## Which share of Be replaced by Zn gives Be4CdAu3 (R3) the distance to the site's neighbours we want

Using PET-OMat-S in UPET, we look for the share of Be replaced by Zn at which Be4CdAu3 (R3) reaches a distance to the site's neighbours of 2.8551 Å, allowing 0.0010 Å either way. The available settings are 0, 6.25, 12.5 and 25 %, and no others can be run.

The first result, at 25 %, is 2.9038 Å.

The first run already used the setting at one end of the range, and the result came out too high. That leaves only the settings on one side, so the next run uses 12.5 %, which gives 2.8586 Å.

That moved in the right direction, just not far enough. The next run is at 6.25 %, with a result of 2.8557 Å.

That lands within the tolerance, so we are done after three runs.